# Which of the crystals of two elements has the maximum zone-centre phonon frequency without LO shift we need

To find which of 14 crystals of two elements has a maximum zone-centre phonon frequency without LO shift within 30 cm⁻¹ of 229 cm⁻¹, I calculated the candidates in turn with LDA, using the unnamed plane-wave code.

Here is the mean nearest-neighbour distance for each candidate, taken from earlier calculations:

| candidate | structure | mean nearest-neighbour distance (Å) |
|---|---|---|
| HfO2 | P4_2/nmc | 2.05 |
| Al3Cd | P-6m2 | 2.82 |
| Al2O3 | R-3c | 1.84 |
| PbSe | rock salt | 3.02 |
| ZnGa | P4/mmm | 2.52 |
| SrAu5 | P6/mmm | 2.84 |
| CsRb4 | C2/m | 4.64 |
| BN | Fmm2 | 1.44 |
| AuSb2 | Pa-3 | 2.75 |
| ThAu2 | P6/mmm | 2.88 |
| MoSe2 | P6_3/mmc | 2.50 |
| Li2O | Pn-3m | 1.76 |
| Ta2Si | I4/mcm | 2.57 |
| WSi2 | P6/mmm | 2.50 |

I chose with one rule in mind: for crystals of two elements, earlier results show the mean nearest-neighbour distance and the maximum zone-centre phonon frequency without LO shift mostly move in opposite directions, so a larger mean nearest-neighbour distance points to a lower maximum zone-centre phonon frequency without LO shift.

The first crystal I calculated was Ta2Si, which gave 441 cm⁻¹.

Too high. Next I took PbSe, whose mean nearest-neighbour distance is larger (3.02 Å), and got 56 cm⁻¹.

The last two points, on a straight line, suggest a mean nearest-neighbour distance of about 2.82 Å. Among those left, Al3Cd is nearest with 2.82 Å. It came out at 305 cm⁻¹.

Joining the last two results with a straight line, I expected the target at a mean nearest-neighbour distance of roughly 2.88 Å. So I took ThAu2 (2.88 Å) and got 150 cm⁻¹.

As the last result was too low, the search moved to a smaller mean nearest-neighbour distance and took SrAu5 (2.84 Å), giving 192 cm⁻¹.

I've now made five runs in total and found no crystal that fits. Given the rule I followed in choosing candidates, the results point to a mean nearest-neighbour distance somewhere from 2.82 Å to 2.84 Å, yet no remaining candidate sits in that interval. SrAu5 came nearest, with 192 cm⁻¹.